# A search for formation energy among crystals that contain titanium

The aim is to find, among 13 crystals that contain titanium, one with a formation energy of -2.594 eV/atom, give or take 0.090 eV/atom. Candidates are calculated one by one with PBEsol in Quantum ESPRESSO. From previous calculations, the volume per atom of every candidate is known. The table lists them.

| candidate | structure | volume per atom (Å³) |
|---|---|---|
| Ti2SiSnO8 | Pmmm | 10.26 |
| TiPO4 | Cmcm | 10.63 |
| Zr2TiPb3O9 | Pm | 13.84 |
| Hf3Ti5N4 | Amm2 | 13.18 |
| HfTiN2 | C2/m | 10.45 |
| TiTaW2 | P4/mmm | 16.03 |
| TiTeO4 | Cmmm | 12.18 |
| Ti2S3O | Amm2 | 16.16 |
| Hf2TiSiO8 | Cmm2 | 10.72 |
| Hf2TiSi6 | C222 | 15.19 |
| Ti3Ir | Pm-3n | 15.22 |
| CaTi2PbO6 | Cmcm | 11.59 |
| TiFe2O4 | spinel | 10.58 |

The choice is guided by a trend seen earlier for crystals that contain titanium: those with a larger volume per atom tend to have a higher formation energy.

Candidate one is TiTeO4, and it gives -1.931 eV/atom.

Above target. Next is TiPO4, chosen for its smaller volume per atom (10.63 Å³), and it gives -2.605 eV/atom.

That matches -2.594 eV/atom closely enough, so this crystal is the one.